The biaxial strain in its plane is sought at which MoTeSe (single layer) has a band gap of 0.6 eV within 0.1 eV. Each run is an r2SCAN calculation in VASP. Settings other than 0, +1.2, +2.4 and +4.8 % are not available.

A first run at 0 % yields 1.3 eV.

Since the first run, at an extreme setting, came out too high, only the settings on one side remain. Setting +1.2 % follows and gives 1.2 eV.

The change went the right way but not far enough. At +2.4 %, further on, the result is 0.9 eV.

The last step fell short in the right direction, so +4.8 %, further on, comes next: 0.6 eV.

This meets the target within the tolerance, and no further runs are needed.

The following table collects each run described, in chronological order.

```
strain (%),band gap (eV)
0,1.3
1.2,1.2
2.4,0.9
4.8,0.6
```